The biaxial strain in the (001) plane is sought at which the strain normal to the plane of Hf3CN2 (P2_1/m) comes to 1.44 % (tolerance 0.10 %). Method: PBEsol in VASP 6.6.1. Only the settings -2, -1, +1 and +2 % are available for runs.

Start at +1 %, which gives −0.67 %.

So far the value is too low, and a crystal that is stretched in a plane usually gets thinner across it. This points to −1 %, giving 0.72 %.

Drawing a straight line through the last two results gives roughly −2.0 %. The closest setting, −2 %, yields 1.49 %.

The result is close enough to 1.44 %, so the search is complete after three runs.